# Finding the biaxial strain in the (001) plane that sets the mean nearest-neighbour distance of MnN (I4/mmm)

This search looks for the biaxial strain in the (001) plane at which the mean nearest-neighbour distance of MnN (I4/mmm) comes to 2.053 Å, within 0.001 Å. Each run uses TM in VASP. Only the values -1, 0, +1 and +2 % can be sampled in the calculations.

A first run at +1 % yields 2.046 Å.

The value is too low. With one run, the direction is not yet known. A second run at 0 % gives 2.053 Å.

The result is within the tolerance, so the search stops. In total we made two runs.